**Looking for the right elastic constant C11 among crystals that contain mercury**

Out of 11 crystals that contain mercury, which one has an elastic constant C11 of 133.79 GPa, within 2.00 GPa? We calculate elastic constant C11 one candidate at a time with PET-MAD-S 1.6 in UPET.

Earlier calculations give us the volume per atom for each candidate, listed here:

| candidate | structure | volume per atom (Å³) |
|---|---|---|
| Sr4CdHgGe2 | R-3m | 30.09 |
| Mg3Hg2S5 | I-4m2 | 24.04 |
| ZnHg4Se5 | I-4m2 | 28.23 |
| Li4MgHg2Ge | R3m | 17.58 |
| Hg3NF3 | Pm-3m | 15.98 |
| Zn6BeHgS8 | P3m1 | 19.67 |
| Mg2Cd2HgSe5 | P3m1 | 28.06 |
| La4ZnHgSe8 | I-4 | 32.18 |
| HgSe2 | Pa-3 | 26.08 |
| MgHgTeSe | R3m | 31.12 |
| AlGaHgSe4 | I-4 | 26.19 |

Here's a helpful pattern: among crystals that contain mercury, the volume per atom and the elastic constant C11 tend to move in opposite directions. A larger volume per atom mostly means a lower elastic constant C11.

1. First up is Li4MgHg2Ge: 75.34 GPa.
2. Since the result is below the target, we pick Hg3NF3 with its smaller volume per atom of 15.98 Å³. That gives 134.12 GPa.

This one meets the target of 133.79 GPa within the tolerance, which makes it the crystal we were after.